Our aim is a density of 4.278 g/cm³ for Sc5Al3N8 (Cmm2), within 0.090 g/cm³, by choosing the share of Al replaced by In. We find the right setting through PBEsol calculations done with VASP. Only the following settings can be computed: 0, 33.3, 66.7 and 100 %.

Our starting point is 100 %. There the result is 6.031 g/cm³. Too high at the first, end-of-range setting. That leaves settings on one side only. The next, 66.7 %, gives 5.495 g/cm³. That step helped, though not enough, so we continue to 33.3 %. The result there is 4.888 g/cm³. Since the last step went the right way without going far enough, we take 0 %, further along. It yields 4.257 g/cm³. Since this falls within the tolerance, the search ends after four runs. Between the runs, a value of exactly 4.278 g/cm³ would be expected at roughly 1.1 %.

All runs described above are summarised in the next table, in the order in which they were made.

| share replaced (%) | density (g/cm³) |
|---|---|
| 100 | 6.031 |
| 66.7 | 5.495 |
| 33.3 | 4.888 |
| 0 | 4.257 |